## Searching crystals that contain mercury for a chosen effective hole mass

The task is to pick from 11 crystals that contain mercury the one whose effective hole mass is 0.425 mₑ, to within 0.010 mₑ. Each candidate in turn is calculated with vdW-DF-cx, using SIESTA 5.4.2. The table below shows the band gap of each candidate, as found in earlier calculations.

\begin{tabular}{lrr}
\hline
candidate & structure & band gap (eV) \\
\hline
Mg2Cd3Hg3S8 & P222 & 1.045 \\
Hg2Pb3S5 & C2/m & 0.454 \\
CsYHgSe3 & Cmcm & 1.539 \\
Mg2Cd3Hg3Se8 & P222 & 0.513 \\
CsYHgS3 & Cmcm & 2.116 \\
Be3HgTe2S2 & R3m & 0.986 \\
Mg2ZnHgTe4 & Cm & 1.099 \\
Mg2Cd3Hg3Te8 & P222 & 0.577 \\
MgHgS2 & R3m & 0.845 \\
Cs2Y2Hg2Se5S & Amm2 & 1.600 \\
ZnHgSeS & R3m & 0.322 \\
\hline
\end{tabular}

Earlier results on crystals that contain mercury show band gap and effective hole mass rising together in most cases. So a larger band gap points to a larger effective hole mass. The first calculation, for Be3HgTe2S2, gives an effective hole mass of 0.327 mₑ. The result falls short of the target, so a larger band gap is needed. CsYHgSe3 has 1.539 eV and gives 0.427 mₑ. CsYHgSe3 gives 0.427 mₑ, close enough to 0.425 mₑ. The search ends after two runs.